Using the unnamed code with r2SCAN, we change the biaxial strain in the (100) plane for Hf2SiSnO8 (I-4m2) until its mean nearest-neighbour distance lies within 0.0009 Å of 1.8390 Å. The available settings are 0, +1.5, +3 and +4.5 %, and no others.

We start at 0 % and obtain 1.8337 Å. So far the result is too low, and stretching a crystal usually moves its atoms apart. The search therefore moves to +1.5 % and obtains 1.8391 Å. The result is close enough to 1.8390 Å, and the search ends here.